Among 11 films with (10-10) faces, we looked for one with an ionisation energy of 5.680 eV, allowing 0.070 eV, and evaluated the candidates one by one with HSE06@PBE in GPAW. We took structures that had already been relaxed with PBEsol.

The band gap of every candidate is available from earlier calculations and is collected here.

| candidate | crystal structure | film | band gap (eV) |
|---|---|---|---|
| Ca2HN(10-10) | P-3m1 | 12.0 Å | 1.5 |
| Sr2MgH5I(10-10) | – | 9 Å, I at the surface | 3.0 |
| BN(10-10) | wurtzite | 11.0 Å | 5.3 |
| CdTe(10-10) | wurtzite | 15.9 Å | 1.9 |
| AlN(10-10) | wurtzite | 16.2 Å | 4.0 |
| ZnSe(10-10) | wurtzite | 13.8 Å | 2.6 |
| BP(10-10) | wurtzite | 13.8 Å | 1.2 |
| CdSe(10-10) | wurtzite | 11.2 Å | 1.9 |
| CdS(10-10) | wurtzite | 7.1 Å | 2.5 |
| Ba3ICl5(10-10) | – | 14 Å, I at the surface | 4.6 |
| Ga3As2P(10-10) | P6_3mc | 6.8 Å | 1.8 |

Among films with (10-10) faces, a larger band gap has mostly gone with a higher ionisation energy in earlier results, and this guides which candidate to try.

The search began with Ga3As2P(10-10), with a result of 5.368 eV. Since the result is too low, we chose CdTe(10-10), whose band gap is larger at 1.9 eV, and obtained 5.649 eV. The result falls within the tolerance, so this is the crystal the search was looking for.